The aim was to find the biaxial strain in the (111) plane at which the volume per atom of AlN (zinc blende) reached 10.886 Å³, within 0.040 Å³. This was determined by calculations with PBE in Quantum ESPRESSO 7.5. At no setting other than -2, -1, 0, +1 and +2 % was a run possible.

At −1 %, the starting point, the result was 10.518 Å³.
The result up to this point was too low. Because stretching a crystal usually gives it more volume, the setting was changed to 0 %. This gave 10.695 Å³.
The straight line through the two most recent results crossed the target near +1.1 %. At +1 %, the nearest available setting, the result was 10.872 Å³.
This met the tolerance, and the search stopped after three runs.